Which of 12 crystals with the cubic perovskite structure that contain oxygen had a lattice parameter a of 3.846 Å, within 0.010 Å? The lattice parameter a was calculated for one candidate at a time with PBEsol in GPAW 26.7.0. The mean atomic mass was already known for every candidate, as the table below lists.

```
candidate  mean atomic mass (u)
TaCdO3                    68.27
YAlO3                     32.78
BaSnO3                    60.81
MgSnO3                    38.20
TiSnO3                    42.91
MgTiO3                    24.03
PbGeO3                    65.57
TiVO3                     29.36
LaMnO3                    48.37
ScTiO3                    28.16
CdCoO3                    43.87
TaZnO3                    58.87
```

Among crystals with the cubic perovskite structure that contain oxygen, a higher mean atomic mass had mostly gone together with a larger lattice parameter a in earlier results. The search made use of this. The calculation for TaCdO3, the first candidate, gave 3.988 Å. Since the value was above the target, CdCoO3 was tried next, with a lower mean atomic mass of 43.87 u. The result was 3.711 Å. The last two points, on a straight line, placed the target at a mean atomic mass of about 55.76 u. Among those left, TaZnO3 with 58.87 u came closest. Its result was 3.956 Å. Joining the last two results with a straight line suggested a mean atomic mass near 52.14 u. LaMnO3, at 48.37 u, was the nearest remaining choice and gave 3.850 Å. That was close enough to 3.846 Å, so this crystal was the one the search had been looking for. It took four runs.